The goal is a mean nearest-neighbour distance of 3.080 Å for SnPbTeSe (P4/mmm), within 0.004 Å. We vary the pressure and calculate with PBEsol in VASP. Calculations are available only at 0, 1, 2, 3 and 4 GPa.

The first run, at 0 GPa, gives 3.100 Å. Because pressure usually brings the atoms closer together, a result that is too high points to 1 GPa. That setting gives 3.080 Å. The target is reached within the tolerance. In total, two runs were made.